**Finding the strain along [001] under uniaxial stress that gives Mg5ZnO6 (P2/m) the wanted band gap**

The goal is to find the strain along [001] under uniaxial stress at which the band gap for Mg5ZnO6 (P2/m) comes to 3.56 eV, within 0.01 eV. I ran LDA calculations in Quantum ESPRESSO 7.5 at several settings. The atomic positions and cells were relaxed with PBE first, and the calculations here were run on those structures. For reference, the setup only allows runs at -3.6, -2.4, -1.2 and 0 %.

Starting at −2.4 %, the result is 3.51 eV. The value is below the target, but a single run doesn't show the direction. A second run at −1.2 % gives 3.45 eV. The linear estimate from the last two runs is about −3.4 %. I used the nearest available setting, −3.6 %, and got 3.56 eV. That sits within the tolerance of the target, so no further runs are needed. Total: three runs.